## Finding a target lattice parameter a among crystals of space group P-4m2 that contain sulfur

Among 11 crystals of space group P-4m2 that contain sulfur, one with a lattice parameter a of 4.19 Å (tolerance 0.02 Å) is wanted. Candidates are calculated singly with MACE-MPA-0 in MACE 0.3.16.

Known values of the mean atomic mass for the candidates:

```
candidate   mean atomic mass (u)
MgHgS2                        72
HfNbS4                        67
Zn3CdTe2S2                    78
ZnBeS2                        35
ZrHf3S8                       74
MgZnS2                        38
Zn2SeS                        60
Al3CuP2S2                     34
Mg2SeS                        40
ZrHf2NbS8                     66
HfSnS4                        71
```

In earlier results for crystals of space group P-4m2 that contain sulfur, the lattice parameter a is mostly larger where the mean atomic mass is higher. The search relies on this within these crystals. We start with Zn2SeS. Its lattice parameter a comes out as 3.95 Å. The result is below the target. We move to a higher mean atomic mass and try Zn3CdTe2S2 (78 u), which gives 4.18 Å. With this result, the sought crystal is found and the search is complete.